Ga3AlN4 (Pmc2_1): finding the share of Ga replaced by In that gives the wanted band gap

The task is to find the share of Ga replaced by In that brings the band gap of Ga3AlN4 (Pmc2_1) to 2.0 eV, within 0.1 eV. Calculations with HSE06@PBE in GPAW 26.7.0 answer it. The crystal structures come from an earlier relaxation with PBE. At present the workflow accepts just the settings 0, 50, 83.3 and 100 %.

The first result is 1.2 eV, at 100 %. At the outermost setting the first run gives a value that is too low. The remaining candidates all lie on one side, and the next run, with 50 %, gives 2.0 eV. This falls within the tolerance, which completes the search in two runs.